### Tuning the volume per atom of TaNb3Bi2As2 (Pmm2) by strain along [001] under uniaxial stress

At which strain along [001] under uniaxial stress does the volume per atom of TaNb3Bi2As2 (Pmm2) reach 19.89 Å³, within 0.02 Å³? We answered this with calculations using PBEsol in GPAW. Calculations are available only at 0, +1.5, +3 and +4.5 %, so the answer is limited to these settings.

A first calculation at 0 % yields 19.78 Å³. The value so far is too low, and since stretching a crystal usually gives it more volume, the next run moved to +1.5 %, which gave 19.90 Å³.

This is within the tolerance, which ends the search after two runs. Between the runs, an interpolation places the exact value of 19.89 Å³ at roughly +1.38 %.